The candidates are 8 films with (11-20) faces. The goal is an ionisation energy of 5.5 eV, within 0.1 eV. Each candidate is calculated separately with LDA in SIESTA 5.4.2. The crystal structures were relaxed beforehand with PBEsol.

Each candidate has a band gap from earlier calculations. These values are collected in the following table.

| candidate | crystal structure | film | band gap (eV) |
|---|---|---|---|
| ScZnGaO4(11-20) | R3m | 8.2 Å | 2.6 |
| AlInTeC(11-20) | R3m | 7.7 Å | 1.0 |
| In3Sb2As(11-20) | P3m1 | 4.5 Å | 1.2 |
| Ga2AsP(11-20) | R3m | 3.9 Å | 1.7 |
| CaAlAs(11-20) | P3m1 | 4.0 Å | 0.6 |
| ZnCdO2(11-20) | P3m1 | 10.1 Å | 0.8 |
| Al2AsP(11-20) | R3m | 11.8 Å | 1.0 |
| GeSnTeSe(11-20) | R3m | 6.3 Å | 0.4 |

The choice of candidates is guided by earlier results for films with (11-20) faces. In these, the ionisation energy is mostly higher when the band gap is larger.

Candidate one is AlInTeC(11-20). It yields 4.9 eV. The value is too low. Ga2AsP(11-20) is calculated next, because its band gap of 1.7 eV is larger. The result is 5.5 eV. The target of 5.5 eV is met by this crystal. The search stops after two runs.